Calculations with HSE06@PBE, performed in GPAW, are used to determine the share of Te replaced by S at which InTe (single layer) attains a band gap of 2.347 eV, to within 0.020 eV. The structures used here are those obtained from a previous relaxation with PBEsol. The set of settings at which calculations were possible is limited to 0, 33.3, 50, 83.3 and 100 %.

At 33.3 %, the initial run yields 2.494 eV. The result exceeds the target, but one run alone does not show which way to move. A second run at 0 % gives 2.335 eV. The target is thus reached within the tolerance, and the search ends here. The runs, when interpolated, suggest that the value would equal 2.347 eV exactly at about 2.5 %.